Solution: choosing among crystals of space group I4mm that contain rhodium by lattice parameter a

The task is to find, among 10 crystals of space group I4mm that contain rhodium, a crystal whose lattice parameter a is 4.59 Å to within 0.03 Å. The lattice parameter a is computed with PBEsol in GPAW 26.7.0, one crystal after another. The mean atomic mass is already known for every candidate and is listed below.

```
candidate,mean atomic mass (u)
BaIn2AgRh,115.5
SrRhGe3,81.7
LaRhPb3,172.7
LaGa3Rh,90.2
LaRhSn3,119.6
BaSrRhO4,56.0
NaRhGe3,68.8
LaRhSi3,65.2
CdRhGe3,86.6
LaRhGe3,91.9
```

Among crystals of space group I4mm that contain rhodium, a higher mean atomic mass has so far mostly gone with a larger lattice parameter a. This guides the choice of the next candidate.

Our first candidate, BaSrRhO4, gives 3.94 Å. With the value too low, the next choice is BaIn2AgRh, which has a higher mean atomic mass of 115.5 u and gives 4.57 Å. That makes it the crystal we set out to find.